Finding a target density among crystals of space group P3m1 that contain molybdenum

This search looks for a crystal with a density of 13.7 g/cm³, within 0.2 g/cm³, among 9 crystals of space group P3m1 that contain molybdenum. Each candidate in turn gets a PBEsol calculation in VASP 6.6.1. The following table gives the mean atomic mass of the candidates, known before the search.

```
candidate,mean atomic mass (u)
W5MoN6,91.6
Al4Pt2Ru2Mo,88.5
PtRhMo2,122.5
TiMoN,52.6
CrWMoN3,62.3
TaNb2MoC2,81.1
FeNiMo,70.2
TaWMo3P5,80.8
Fe2NiMo2Si4,52.7
```

The search draws on earlier results for crystals of space group P3m1 that contain molybdenum, which show that a higher mean atomic mass mostly comes with a higher density.

1. For the first candidate, TaWMo3P5, the calculation yields a density of 9.3 g/cm³.
2. To bring the result up toward the target, we choose a higher mean atomic mass: PtRhMo2 with 122.5 u, giving 13.7 g/cm³.

That identifies the crystal in question, which ends the search after two runs.